A target minimum direct gap: choosing among crystals that contain aluminium

Which of 8 crystals that contain aluminium has a minimum direct gap of 3.71 eV, within 0.20 eV? We calculate the minimum direct gap for one candidate at a time, with GLLB-SC in GPAW. The structures used here come from an earlier relaxation with PBE, a different method. We already have the mean atomic mass for all of them, as listed below.

| candidate | mean atomic mass (u) |
|---|---|
| Al3InN4 (Pm) | 31.5 |
| AlN (P6_3/mmc) | 20.5 |
| Al2O3 (R3m) | 20.4 |
| SrZrAl2O6 (Imm2) | 32.9 |
| AlTlH4 (I4/mcm) | 39.2 |
| AlGaIn2N4 (Fmm2) | 47.8 |
| AlGa3In2N6 (Cm) | 45.8 |
| AlCuS2 (I-42d) | 38.7 |

Among crystals that contain aluminium, a higher mean atomic mass mostly goes with a smaller minimum direct gap, according to earlier results. This helps us choose.

1. Starting with AlGaIn2N4, we get a minimum direct gap of 1.63 eV.
2. Too low. We pick a crystal with a lower mean atomic mass, AlCuS2 (38.7 u), and get 3.62 eV.

This is the crystal we were looking for.